Strain along [0001] under uniaxial stress as a control parameter for the density of AlAs (wurtzite)

The aim here is to find the strain along [0001] under uniaxial stress at which the density of AlAs (wurtzite) equals 3.712 g/cm³ to within 0.004 g/cm³. The calculations use PBEsol as implemented in VASP 6.6.1. Calculations are available only at -2, -1, 0, +1 and +2 %.

At 0 %, the starting point, the value is 3.692 g/cm³. It is known that stretching a crystal usually lowers its density. Given a result that is too low, the search continued with -1 %, which gave 3.714 g/cm³. With this result inside the tolerance, the search is complete. An interpolation between the calculated points puts exactly 3.712 g/cm³ at about -0.91 %.